### A search among crystals that contain beryllium for a chosen volume per atom

Calculations in VASP 6.6.1 with LDA give the volume per atom of one candidate at a time. The search covers 12 crystals that contain beryllium. The target is 7.97 Å³, within 0.60 Å³. The mean atomic mass of each candidate is already known:

```
candidate,structure,mean atomic mass (u)
BeSiSb2,P-4m2,70.15
Be3Rh,I4/mmm,32.49
Be3Pd,I4/mmm,33.36
CaBeBC,P3m1,17.98
LuBe,CsCl type,91.99
LaBe,CsCl type,73.96
Be2B,antifluorite,9.61
TiBeB,P-6m2,22.56
Be3N2,P-3m1,11.01
BeSe,zinc blende,43.99
Be3Ru,I4/mmm,32.03
BePd,CsCl type,57.72
```

A rule from earlier results applies to crystals that contain beryllium. Those with a higher mean atomic mass mostly have a larger volume per atom. So the mean atomic mass guides the choice.

The first candidate is Be3Rh. Its volume per atom comes out at 9.14 Å³.

That is too high. So a crystal with a lower mean atomic mass comes next: TiBeB, whose mean atomic mass is 22.56 u. It gives 9.31 Å³.

TiBeB did not follow the trend. Its result lies further from the target. Clearly mean atomic mass is only part of the picture. The search goes on. With the result too high, a candidate with a lower mean atomic mass is selected, namely CaBeBC at 17.98 u. It yields 11.50 Å³.

The result for CaBeBC moved away from the target. The rule of thumb failed here. Mean atomic mass is not all that counts. The search goes on. With the result too high, Be2B is selected for its lower mean atomic mass (9.61 u). Its calculated value is 7.64 Å³.

It meets the tolerance. This crystal is the answer, found after four runs.